## Finding the pressure that gives SrZrAl2O6 (R32) a chosen density

Here we search for one setting. What pressure brings the density of SrZrAl2O6 (R32) to 5.485 g/cm³? We accept any result within 0.020 g/cm³. The runs use VASP 6.6.1 with PBEsol. Runs are possible at 0, 4, 8 and 16 GPa, and at no other setting.

We start at 16 GPa. The result is 5.765 g/cm³.
We are too high at the moment. Recall that pressure raises the density. This points us to 4 GPa, which gives 5.471 g/cm³.
This is within the tolerance, and the search ends. In total we made two runs.